## Selecting from crystals of space group I4/mmm that contain sulfur by elastic constant C13

Among 14 crystals of space group I4/mmm that contain sulfur, one with an elastic constant C13 of 36 GPa (tolerance 2 GPa) is sought. Candidates are calculated one after the other with PET-OMAD-S in UPET.

The table below gives the mean nearest-neighbour distance of the candidates, as obtained in earlier calculations.

```
candidate   mean nearest-neighbour distance (Å)
Ge3Te2S                                  2.7512
Pb3SeS2                                  2.9457
MgPb2SeS2                                2.7214
La3Te2S                                  2.9654
Sn4PbS5                                  2.8470
Pb5SeS4                                  2.9442
TlNi2S2                                  2.4252
ZnPb3Se2S2                               2.7442
Nb2S5                                    2.3196
La3TeS2                                  2.9154
Pb5Te4S                                  3.1035
Cd2SnS3                                  2.6904
Ta2S5                                    2.3148
Ba3Lu2S6                                 2.6697
```

Among crystals of space group I4/mmm that contain sulfur, a larger mean nearest-neighbour distance has mostly gone together with a lower elastic constant C13 in earlier results. The search uses this as a guide.

A first calculation, for Sn4PbS5, yields 16 GPa. Since the value is too low, the next candidate is TlNi2S2, with a smaller mean nearest-neighbour distance of 2.4252 Å. Its result is 50 GPa. From a linear estimate through the last two results, the target lies near a mean nearest-neighbour distance of 2.5989 Å. The closest remaining candidate is Ba3Lu2S6, at 2.6697 Å, which gives 30 GPa. According to the search rule and the results of the three runs made so far, the wanted mean nearest-neighbour distance lies between 2.4252 Å and 2.6697 Å. None of the crystals not yet tried lies in that range. The search therefore ends without a match, the closest result being that of Ba3Lu2S6 at 30 GPa.